# Finding the pressure that gives Mg2Zn3O5 (R3m) a target lattice parameter a

For Mg2Zn3O5 (R3m), we look for the pressure that gives a lattice parameter a of 3.1873 Å within 0.0030 Å, using rigid-ion Morse calculations in LAMMPS. Runs are possible only at 0, 2, 4, 6 and 8 GPa, and the search therefore stays within this set.

We begin with a run at 2 GPa. It gives 3.2074 Å.

So far the value is too high. We know that pressure usually shortens the lattice parameters. The next run therefore uses 4 GPa and returns 3.1936 Å.

Not far enough yet. The next run goes on to 6 GPa and returns 3.1807 Å.

The search ends without a match. Settings 4 GPa and 6 GPa sit next to each other and their results enclose 3.1873 Å, yet both miss the tolerance. The nearer one is 4 GPa at 3.1936 Å. Interpolating linearly between them gives roughly 5.0 GPa.